For ZnAlAsSe (R3m), the share of As replaced by Sb is varied until the band gap equals 2.160 eV within 0.070 eV. All runs use DSH in VASP 6.6.1. Structures were relaxed beforehand with HSE06, not with the method used here. Runs are restricted to the settings 0, 33.3, 66.7 and 100 %.

The search begins at 66.7 %, which gives 1.690 eV. This is too low. With one run, the direction is not yet known, so a second run is made at 100 %, giving 1.209 eV. A linear estimate from the last two runs puts the target near 34 %. The closest setting available is 33.3 %, which gives 2.192 eV. The target of 2.160 eV is met within the tolerance. The search is complete after three runs.